Goal: find which of 15 crystals that contain boron has a formation energy of 0.954 eV/atom, within 0.100 eV/atom. The formation energy is calculated for one candidate at a time with revTPSS in VASP 6.6.1.

The candidates, with mean nearest-neighbour distance as known from earlier calculations:

| candidate | structure | mean nearest-neighbour distance (Å) |
|---|---|---|
| Sc2Ge2B | I4/mmm | 2.26 |
| GaB3P4 | P-43m | 2.05 |
| InB3P4 | P-43m | 2.10 |
| B2AsN | P-4m2 | 1.78 |
| CrB4 | Pnnm | 1.79 |
| Al3GaB2As6 | P31m | 2.24 |
| B2SbN | P3m1 | 1.78 |
| BAs | NiAs type | 2.30 |
| CrB | I4_1/amd | 1.96 |
| InBO3 | R-3c | 1.55 |
| AlB2PN2 | I-4m2 | 1.78 |
| BSbO4 | P3_121 | 1.55 |
| Al2GaBN4 | I-42m | 1.73 |
| ScInB2S6 | R-3 | 1.97 |
| LaScB2S6 | R-3 | 2.01 |

The choice follows earlier results for crystals that contain boron: those with a larger mean nearest-neighbour distance mostly have a higher formation energy as well.

The first candidate is InB3P4. Its formation energy comes out as 0.112 eV/atom. To raise the result, the next crystal has a larger mean nearest-neighbour distance: BAs, at 2.30 Å. Its calculation gives 0.899 eV/atom. This is the crystal sought, and the search ends.